Which of 11 crystals of space group P4mm has a density of 3.222 g/cm³, to within 0.200 g/cm³? Candidates are calculated one after another with SevenNet-0 in SevenNet 0.13.0.

The mean atomic mass of each candidate is already known and is listed below.

| candidate | mean atomic mass (u) |
|---|---|
| Mn2Co3Ni3 | 57.8 |
| Fe2Co3Ni3 | 58.1 |
| ZnAlCd | 68.3 |
| CaYCuAgO5 | 42.3 |
| BaYCuAgO5 | 53.1 |
| MnFe3NiPt | 79.4 |
| MnFe2Pd5Pt2 | 108.9 |
| LiZnAl | 33.1 |
| SrYCuAgO5 | 47.5 |
| LaInAg2Se2O2 | 82.4 |
| BaZrSnPbO6 | 65.0 |

Earlier results for crystals of space group P4mm show that those with a higher mean atomic mass mostly have a higher density. This trend guides the choice of the next candidate.

Calculated first, Fe2Co3Ni3 gives a density of 8.727 g/cm³. Too high, so LiZnAl is tried next, with a lower mean atomic mass of 33.1 u. Its result is 3.172 g/cm³. This lies within the tolerance around the target of 3.222 g/cm³, so this crystal is the one sought. The search required two runs.